To find which of 12 crystals of two elements has an effective electron mass of 0.717 mₑ within 0.030 mₑ, I calculated the candidates one by one using GPAW 26.7.0 at the GLLB-SC level. I took the structures from an earlier relaxation with r2SCAN. Earlier calculations give the minimum direct gap for every candidate, as shown below.

```
candidate           minimum direct gap (eV)
SiO2 (C2/c)                          10.089
MgO (P4_2/mnm)                        7.144
RbI (CsCl type)                       6.718
SiO2 (I4/mmm)                        10.199
NaF (rock salt)                      12.524
CdSe (zinc blende)                    1.383
PbCl2 (Pnma)                          6.438
BeF2 (P6_222)                        14.661
NaS (P6_3/mmc)                        2.808
In2O3 (Fdd2)                          2.200
LiF (rock salt)                      15.183
K3Sb (P6_3/mmc)                       2.402
```

For crystals of two elements, earlier results indicate that the effective electron mass is mostly larger where the minimum direct gap is larger. I chose the candidates accordingly.

A first calculation for SiO2 (I4/mmm) gave 0.635 mₑ.

This is too low, so I turned to a crystal with a larger minimum direct gap: NaF, whose minimum direct gap is 12.524 eV. It gave 0.657 mₑ.

The value was too low. BeF2 has a larger minimum direct gap (14.661 eV) and gave 0.730 mₑ.

That places the crystal within the tolerance, and the search among the candidates ended there.